The density of AlGa2Sb2As (Imm2) is to be brought to 4.960 g/cm³, within 0.010 g/cm³, by adjusting the biaxial strain in the (001) plane. All runs use PBE in GPAW. The runs were restricted to -3, -2, -1 and 0 %, and no other settings can be evaluated.

The first run, at −3 %, gives 4.995 g/cm³.
At this stage the result is too high. It is known that stretching a crystal usually lowers its density. The search therefore moves to −1 %, where the value is 4.880 g/cm³.
The straight line through the previous two results meets the target at about −2.4 %. Taking the nearest available setting, −2 %, the value obtained is 4.936 g/cm³.
Between −3 % and −2 %, two neighbouring settings, the result passes through the target of 4.960 g/cm³. Neither setting, however, gives a value within the tolerance, so the search finds no match. The nearest value is 4.936 g/cm³, obtained with −2 %. Interpolating linearly gives an estimate of about −2.4 % for the target.